For W2N3 (P6_3/mmc), the pressure is sought at which the lattice parameter c equals 14.993 Å within a tolerance of 0.020 Å. The calculations are done with r2SCAN+D3(BJ) in the unnamed plane-wave code. Only the settings 0, 1.5, 3, 4.5 and 6 GPa are available for the runs.

A first run is made at 1.5 GPa. It gives 15.200 Å.

The result so far is too high, and since pressure usually shortens the lattice parameters, the setting 3 GPa is the appropriate next step. It gives 15.048 Å.

The last step went in the right direction but not far enough, so the next run is made further on, at 4.5 GPa. It gives 14.927 Å.

The search ends without a setting that reaches 14.993 Å within the tolerance. Between the neighbouring settings 3 GPa and 4.5 GPa the target is crossed, but neither result is close enough. Of the two, 3 GPa comes closest with 15.048 Å. Interpolating linearly gives about 3.7 GPa.